Biaxial strain in the (111) plane required for a given mean nearest-neighbour distance of AlAs (zinc blende)

Calculations with PBEsol in VASP are used to find the biaxial strain in the (111) plane that gives AlAs (zinc blende) a mean nearest-neighbour distance of 2.4462 Å, with a tolerance of 0.0020 Å. Runs are available at -2, -1, 0, +1 and +2 % and at no intermediate or further settings.

The run at -2 % is the first and gives 2.4308 Å. The result so far is too low. Since stretching a crystal usually moves its atoms apart, the next run used 0 %, which gave 2.4600 Å. A straight line through the last two runs reaches the target at about -0.9 %. The nearest available setting is -1 %, which gives 2.4451 Å. This is within the tolerance, so the search ends after three runs.